In this exercise, we search 11 crystals with the zinc-blende structure for one with a maximum zone-centre phonon frequency without LO shift of 268.9 cm⁻¹, to within 20.0 cm⁻¹. Each candidate is calculated separately with PET-OMat-S in UPET. We start from the bulk modulus of each candidate, which earlier calculations provide. The values are collected below.

```
candidate  bulk modulus (GPa)
CdTe                    34.21
InAs                    48.98
HgTe                    35.80
AlAs                    66.87
SiPb                    39.95
BAs                    127.53
GaAs                    58.96
BP                     151.14
ZnSe                    55.62
GeSn                    43.45
GaSb                    45.64
```

We pick candidates with one trend in mind. In earlier results for crystals with the zinc-blende structure, a higher bulk modulus mostly came with a higher maximum zone-centre phonon frequency without LO shift.

1. Starting with InAs, we get a maximum zone-centre phonon frequency without LO shift of 198.8 cm⁻¹.
2. That is too low, so the next candidate should have a higher bulk modulus: ZnSe, with 55.62 GPa. It gives 194.7 cm⁻¹.
3. The result for ZnSe is further off, although the rule of thumb said otherwise. This shows that the bulk modulus does not tell the whole story. We go on. Since we are below the target, we move to a higher bulk modulus and try GaAs, with a bulk modulus of 58.96 GPa. This gives 252.1 cm⁻¹.

This is within the tolerance, so this crystal is the one we were looking for.